Selection among crystals of space group Pm by minimum direct gap

This memo records a search among 14 crystals of space group Pm for a minimum direct gap of 0.88 eV within 0.06 eV, calculating one candidate at a time with HSE06@PBE in GPAW. Structural relaxation was done separately, with PBE+D3(BJ), prior to these calculations. Known mean atomic mass for all candidates:

```
candidate     mean atomic mass (u)
ZrHfSe3S                     89.78
Mo4TeSeS6                    65.23
PtSnSeS3                     81.49
Al8Se5S3                     44.18
InBi2SbTe4S2                122.91
Ga8Te3Se3S2                  77.60
Al8Te3Se3S2                  56.23
Bi2Sb2Te5Se                 137.85
In8Te2Se3S3                  94.18
Mo4Te3Se2S3                  85.06
NbAlBr2N2                    51.28
In8Te3Se3S2                 100.15
Mo4TeSe6S                    84.77
Bi3SbTe4Se2                 141.70
```

Within crystals of space group Pm, earlier results link a higher mean atomic mass to a smaller minimum direct gap in most cases. The selection relies on this. Starting with PtSnSeS3, the calculated minimum direct gap is 1.41 eV. The last value is too high. Moving to a higher mean atomic mass, the next candidate is In8Te3Se3S2, with 100.15 u. It gives 0.83 eV. This crystal is the one sought. The search is complete.